There are 9 crystals of space group R3m to choose from. The aim is a mean nearest-neighbour distance of 2.817 Å, within 0.040 Å. Candidates are calculated one after the other with PBEsol in VASP 6.6.1. The mean atomic mass of all candidates is already available. It is listed below.

| candidate | mean atomic mass (u) |
|---|---|
| Al4GaN5 | 25 |
| InBSbN | 65 |
| Ti3Co8Mo | 59 |
| MgZn3Se2S2 | 55 |
| Hf4Te3SeS4 | 109 |
| Ge3Sn2Te2Se3 | 95 |
| Sr4GeTe4Se | 101 |
| YGa3B3 | 47 |
| MnCoN2 | 35 |

Earlier results for crystals of space group R3m show a pattern. Those with a higher mean atomic mass mostly have a larger mean nearest-neighbour distance. This guides our choice among them. The first candidate is MgZn3Se2S2. Its mean nearest-neighbour distance comes out at 2.376 Å. This result is too low. A crystal with a higher mean atomic mass is tried next. That is Ge3Sn2Te2Se3, with a mean atomic mass of 95 u. It gives 2.822 Å. The result lies within the tolerance. So this is the crystal sought.